Finding a crystal with a chosen mean nearest-neighbour distance among crystals of three elements

We have 9 crystals of three elements and want one whose mean nearest-neighbour distance is 2.4994 Å, give or take 0.0200 Å. We calculate the mean nearest-neighbour distance for one candidate after another with MACE-MPA-0 in MACE. Here is the mean atomic mass for all the candidates, known before we begin:

| candidate | structure | mean atomic mass (u) |
|---|---|---|
| Y2Ti2O7 | C2/m | 35.05 |
| Lu2CuS4 | I4/mmm | 77.39 |
| MgP2O6 | P4_2/mnm | 20.25 |
| Co4SiGe3 | R3 | 60.21 |
| GaInP2 | Cm | 61.62 |
| Ge3Sn2C | P3m1 | 77.89 |
| Al4GaSb5 | Cm | 78.65 |
| Ta2Co9W | R3m | 89.68 |
| Y7ScO12 | Pm | 42.96 |

Here the mean atomic mass helps us. For crystals of three elements, earlier results show that a higher mean atomic mass mostly means a larger mean nearest-neighbour distance, so we pick candidates accordingly. The first candidate is GaInP2, which gives 2.4423 Å. Since we're below the target, we try Lu2CuS4, with its higher mean atomic mass of 77.39 u. It gives 2.4049 Å. The rule of thumb fails for Lu2CuS4, whose result moves away from the target. We note that mean atomic mass isn't all that counts and keep going. Since we're below the target, we try Ta2Co9W, with its higher mean atomic mass of 89.68 u. It gives 2.4942 Å. This crystal meets 2.4994 Å, and we need to look no further.